For AlSb (zinc blende), the share of Sb replaced by P is sought at which the linear thermal expansion coefficient at 300 K equals 4.04 ×10⁻⁶/K to within 0.04 ×10⁻⁶/K. The runs are done with PBEsol in Quantum ESPRESSO. The available settings are limited to 0, 25, 50, 75 and 100 %.

The search starts at 25 %, which gives 3.90 ×10⁻⁶/K.
The first value falls short of the target. A run at 75 % is needed to show the direction and yields 3.44 ×10⁻⁶/K.
A linear estimate points to roughly 10 %, so the next run is at the nearest setting, 0 %. It gives 4.01 ×10⁻⁶/K.
This meets the target of 4.04 ×10⁻⁶/K within the tolerance, and the search stops after three runs.